The goal is a band gap of 0.56 eV for Al4SbAsP2 (Pmm2), within 0.01 eV. We look for the strain along [001] under uniaxial stress that gives it. The runs use LDA in ABINIT. All structures had already been relaxed with PBEsol. The values here were calculated on those structures. Nothing between the listed points is computed. The available settings are -1.5, 0, +1.5 and +3 %.

Start with 0 %. The value comes out at 0.46 eV. That is too low. One run does not tell us which way to go, so we try -1.5 %. It gives 0.56 eV. That result falls inside the tolerance. The search ends here, with two runs in total.